Finding a wanted minimum direct gap among crystals that contain antimony

I used PBEsol in VASP to find which of 13 crystals that contain antimony reaches a minimum direct gap of 1.8 eV. The tolerance was 0.1 eV, and each run covered one candidate. From earlier calculations we have the mean nearest-neighbour distance for each candidate:

```
candidate            mean nearest-neighbour distance (Å)
YAl2Ga2InSb6 (Cm)                                  2.690
Ta2NbSbO10 (Cm)                                    1.922
RbBa4Sb3O (I4/mcm)                                 2.861
Al3Ga4Sb7 (R3m)                                    2.654
Sb3AsS3 (R3m)                                      2.335
Al2Ga2InSb5 (Imm2)                                 2.678
LiNbAlSbO6 (Pm)                                    1.890
LiHf2SbO6 (I-42m)                                  2.131
Ba2InSbSe5 (Cmc2_1)                                2.775
ScSbO3 (R-3)                                       2.079
Ca2ScSbO6 (I4/m)                                   2.079
ScCdSbS (R3m)                                      2.574
Sr2Sb2S3O2 (C2/m)                                  2.326
```

Among crystals that contain antimony, a larger mean nearest-neighbour distance mostly goes with a smaller minimum direct gap. That is what earlier results show. It guided my choice here.

RbBa4Sb3O came first. Its minimum direct gap is 1.0 eV. The value is too low. Next came Al3Ga4Sb7, with a smaller mean nearest-neighbour distance of 2.654 Å. That gives 0.3 eV. The rule of thumb doesn't hold for Al3Ga4Sb7. Its result moved away from the target, so mean nearest-neighbour distance is not the whole story. Since the value is too low, the search moves to a smaller mean nearest-neighbour distance. LiHf2SbO6, with 2.131 Å, gives 1.8 eV. So this is the crystal that meets 1.8 eV.